## The effective electron mass of crystals of two elements and a search for a target value

There are 11 crystals of two elements to choose from, and the one wanted has an effective electron mass of 0.12 mₑ, to within 0.01 mₑ. Its effective electron mass is found by calculations with LDA in Elk, done for one candidate after another. A separate method, PBE, was used to relax the crystal structures before these calculations were made. The table below lists the minimum direct gap of each candidate, taken from earlier calculations.

```
candidate            minimum direct gap (eV)
PbS (rock salt)                        0.353
CdTe (zinc blende)                     0.356
CsBr (rock salt)                       3.875
Li2O (antifluorite)                    5.194
SnC7 (P-43m)                           1.453
PbTe (rock salt)                       0.743
CuCl (zinc blende)                     0.370
RbBr (rock salt)                       3.789
PbSe (rock salt)                       0.318
KBr (rock salt)                        3.911
SiC (zinc blende)                      4.495
```

Among crystals of two elements, a larger minimum direct gap has mostly been found together with a larger effective electron mass in earlier results, so this helped decide which candidate to try next. The first candidate is CdTe, and its effective electron mass comes out as 0.03 mₑ. The result lies below the target, so SnC7 is tried next, as its minimum direct gap is larger (1.453 eV). It gives 0.49 mₑ. A linear estimate points to a minimum direct gap of about 0.571 eV. Among the remaining crystals, PbTe is closest (0.743 eV). For it, 0.13 mₑ is found. PbTe meets the target with 0.13 mₑ, after three runs.